The task is to find the biaxial strain in the (010) plane at which Ta2PN2Cl (Pc) has a volume per atom of 14.048 Å³, to within 0.040 Å³. The answer is sought through PET-MAD-S 1.6 calculations in UPET. The settings open to calculation are restricted to -2, -1, 0, +1 and +2 %.

The first calculation, at 0 %, yields 14.266 Å³.
The last value was too high, and stretching a crystal usually gives it more volume. Accordingly, −1 % is tried next and yields 14.072 Å³.
The target of 14.048 Å³ is met at −1 %, with 14.072 Å³, after two runs.